11 crystals that contain gallium are candidates. Goal: minimum direct gap 1.77 eV within 0.10 eV. The minimum direct gap of each is computed in turn with r2SCAN in VASP 6.6.1.

Volume per atom from earlier calculations, by candidate:

\begin{tabular}{lr}
\hline
candidate & volume per atom (Å³) \\
\hline
AlGaIn2As4 (P-42m) & 25.50 \\
Al2Ga2SbP3 (Amm2) & 22.41 \\
Sc2GaInN4 (Pm) & 13.91 \\
MgScGaC2 (P-4m2) & 14.56 \\
Ga5SbAs3P (Cm) & 23.34 \\
ScAl4Ga3N8 (Cm) & 11.27 \\
Li3GaMo2As2O14 (P-1) & 11.33 \\
Ga4Sb3P (P-43m) & 26.46 \\
Ga5InP6 (Cm) & 21.12 \\
AgGaS2 (I-42d) & 21.49 \\
ScGaO3 (Cm) & 11.31 \\
\hline
\end{tabular}

Earlier results for crystals that contain gallium show that those with a larger volume per atom mostly have a smaller minimum direct gap. This guides the choice of candidates.

AgGaS2 is calculated first: 1.54 eV. The value is too low. Ga5InP6, with a smaller volume per atom of 21.12 Å³, comes next and gives 1.72 eV. With a target of 1.77 eV, this crystal meets the criterion, and no further crystals are needed.